### Worked exercise: setting the minimum direct gap of PtPI (single layer) through the biaxial strain in its plane

We wanted to find the biaxial strain in its plane at which the minimum direct gap of PtPI (single layer) came to 1.182 eV, within 0.020 eV, and answered this with PBEsol calculations in GPAW. The available settings were 0, +1, +2 and +4 %, and no calculations were made between or beyond them.

A first run was made at 0 %. It gave 1.531 eV. With the first run at the end of the available range and its result too high, every remaining candidate lay on one side. We took +1 % next and obtained 1.451 eV.

According to a straight line through the two latest points, the target lay near +4.4 %. A run at +4 %, as close to this as possible, gave 1.187 eV. This was within the tolerance of the target, and the search ended after three runs.